Finding a target mean nearest-neighbour distance among crystals that contain indium

The task is to find, among 15 crystals that contain indium, one whose mean nearest-neighbour distance is 2.534 Å within 0.040 Å. The mean nearest-neighbour distance comes from PET-OMAD-S+D3(BJ) calculations in UPET, run for one candidate at a time.

The table below gives the known mean atomic mass of each candidate.

| candidate | mean atomic mass (u) |
|---|---|
| In2SbAs (P-4m2) | 106.6 |
| Ga4InP5 (I-4m2) | 54.9 |
| AlIn3P4 (R3m) | 61.9 |
| GaInAsP (P3m1) | 72.6 |
| InB7N8 (Cm) | 18.9 |
| AlGa7In4As6P6 (P1) | 67.1 |
| GaInAs2 (Pmm2) | 83.6 |
| Ga4InAs5 (I-4m2) | 76.8 |
| Al5In3As4P4 (P1) | 56.4 |
| In4GeBi2Te (I-42m) | 134.7 |
| In2AsP (P3m1) | 83.9 |
| InB4As2N3 (Cm) | 35.0 |
| InN (zinc blende) | 64.4 |
| Al5In2As6P (Cm) | 60.4 |
| ScInCu2O4 (C2/m) | 43.9 |

The choice follows a trend seen in earlier results for crystals that contain indium: those with a higher mean atomic mass mostly have a larger mean nearest-neighbour distance as well. Starting with AlIn3P4, the calculated mean nearest-neighbour distance is 2.451 Å. To bring the value up, the next candidate has a higher mean atomic mass: AlGa7In4As6P6 (67.1 u). The result is 2.409 Å. The value for AlGa7In4As6P6 went away from the target despite its mean atomic mass, so that property alone does not settle it. The search goes on from here. Since the value falls short, a candidate with a higher mean atomic mass comes next. That is Ga4InAs5 (76.8 u), which gives 2.449 Å. Drawing a straight line through the last two results gives a mean atomic mass of roughly 97.4 u. The closest remaining match is In2SbAs at 106.6 u, with a result of 2.669 Å. A straight line through the last two results puts the target at a mean atomic mass of about 88.3 u. Of the remaining candidates, In2AsP comes closest with 83.9 u, and it gives 2.546 Å. That matches the target within the tolerance, so the search stops with this crystal.